Using LDA in ABINIT 10.8.3, we look for the strain along [001] under uniaxial stress that brings the Fermi velocity of AlRu (CsCl type) to 5.52 ×10⁵ m/s, within 0.01 ×10⁵ m/s. The crystal structures were relaxed beforehand with PBE, a different method from the one used for these calculations. The set of allowed settings is limited to -2.4, -1.2, 0, +1.2 and +2.4 %.

We start at -2.4 %. This gives 5.58 ×10⁵ m/s. The first run was made at an extreme setting, and the result was above the target. This leaves settings on one side only. We therefore try -1.2 % next and obtain 5.54 ×10⁵ m/s. Since the last step fell short of the target, we go on to 0 %. The result is 5.52 ×10⁵ m/s. Since this is close enough to 5.52 ×10⁵ m/s, the search is complete.